**B8PN7 (Pm): reaching a target uniaxial stress by varying the strain along [010] under uniaxial stress**

The task is to find the strain along [010] under uniaxial stress at which B8PN7 (Pm) has a uniaxial stress of 4.809 GPa. A deviation of 1.000 GPa is allowed. Each run uses GFN1-xTB in tblite. Only a fixed set of settings is available. These are -1.6, -0.8, +0.8 and +1.6 %.

The first setting tried is −1.6 %. It yields −11.724 GPa. The last result was too low. The next step follows from the fact that more stretching needs more tensile stress. We therefore try −0.8 %. The run gives −5.726 GPa.

The last two runs give a linear estimate of about +0.61 %. The nearest available setting is +0.8 %. There we get 5.448 GPa. This result matches 4.809 GPa within the tolerance. So the search is complete.